Goal: find one of 8 crystals that contain nitrogen with a density of 8.2 g/cm³, within 0.1 g/cm³. Candidates are calculated one by one with PBEsol in VASP 6.6.1. Known mean atomic mass of each candidate:

| candidate | structure | mean atomic mass (u) |
|---|---|---|
| Hf6NbC4N3 | R3m | 90 |
| In2AsN | Pm | 80 |
| HfSiN2O | Cc | 50 |
| YInN2 | Pmmn | 58 |
| Mg4OsN4 | P-43m | 38 |
| Y2Sc2AlN5 | R-3m | 36 |
| Al2BN3 | Immm | 18 |
| Zr5HfN6 | P-6m2 | 60 |

Earlier results for crystals that contain nitrogen show that those with a higher mean atomic mass mostly have a higher density. This guides the choice.

The search begins with Mg4OsN4, which gives 5.1 g/cm³. This falls short. The next candidate, Zr5HfN6, has a higher mean atomic mass of 60 u. Its result is 8.5 g/cm³. A straight line through the last two results puts the target at a mean atomic mass of about 58 u. Among those left, YInN2 comes nearest (58 u). It gives 7.2 g/cm³. After three runs, the search stopped without a hit. The expected range for the mean atomic mass is 58 u to 60 u. This follows from the results and the rule used to pick candidates. No untried candidate is inside this range. The best result was 8.5 g/cm³, for Zr5HfN6.